I looked for the number of layers that brings the band gap of GaSe (P-6m2) to 1.38 eV, within 0.05 eV, using LDA in SIESTA and trying one setting after another. For the structures, I took the ones previously relaxed with PBE+D3(BJ). I should add that I can only run the calculations at 1, 2, 3 and 4 layers and at nothing in between.

The first setting was 1 layer, with a result of 1.99 eV. Since the starting run sat at the extreme end of the range and its result was already too high, the search could only move the other way. I tried 3 layers next and got 1.11 eV.

With the target somewhere between the results at 1 layer and 3 layers, I chose 2 layers, between the two, and obtained 1.38 eV. Since this lies within the tolerance, the search was complete after three runs.